Goal: among 12 films that contain cadmium, find one with a band gap of 2.516 eV (tolerance 0.090 eV). Each candidate is calculated separately in SIESTA 5.4.2 at the WC level. Each candidate already has a calculated mean nearest-neighbour distance. These are:

| candidate | crystal structure | film | mean nearest-neighbour distance (Å) |
|---|---|---|---|
| CdS(110) | zinc blende | 4.1 Å | 2.458 |
| CdSe(10-10) | wurtzite | 7.5 Å | 2.589 |
| Zn3CdO4(10-10) | – | 11 Å, Cd at the surface | 1.984 |
| Mg6CdAu(0001) | – | 10 Å, Au at the surface | 2.954 |
| BaCdTe2(110) | – | 10 Å, Cd at the surface | 3.077 |
| CdCN2(110) | I-42d | 13.8 Å | 1.477 |
| Mg6CdPb(0001) | – | 10 Å, Pb at the surface | 3.088 |
| CaMg2Cd3Au6(110) | – | 7 Å, Mg at the surface | 2.870 |
| Cd3Ni2O5(110) | – | 9 Å, Ni at the surface | 1.991 |
| Mg2Cd3O5(110) | – | 9 Å, Mg at the surface | 2.053 |
| CdSb(001) | Pbca | 8.5 Å | 2.800 |
| Cd3Se2S(10-10) | – | 11 Å, S at the surface | 2.542 |

For films that contain cadmium, earlier results link a larger mean nearest-neighbour distance with a smaller band gap in most cases. Candidates are picked with this in mind.

Beginning with Mg6CdAu(0001) gives 0.000 eV.

The result lies below the target. The next candidate therefore has a smaller mean nearest-neighbour distance: CdCN2(110), at 1.477 Å, which gives 2.455 eV.

It meets the target of 2.516 eV. This is the crystal sought.